The pressure at which RbCl (rock salt) attains a chosen lattice parameter a

For RbCl (rock salt), we searched for the pressure that brings the lattice parameter a to 6.5183 Å, allowing a deviation of 0.0100 Å, using PBEsol as implemented in VASP 6.6.1. Runs are available at 0, 0.5, 1 and 2 GPa and at no other settings.

A first run at 0 GPa returns 6.5436 Å.

The value so far is too high. Since pressure usually shortens the lattice parameters, the next run moved to 0.5 GPa, which gave 6.4833 Å. We could not find a setting within the tolerance of the target. The neighbouring settings 0 GPa and 0.5 GPa give results on either side of 6.5183 Å, and 0 GPa is the closer one at 6.5436 Å. A linear estimate between them reaches the target near 0.21 GPa.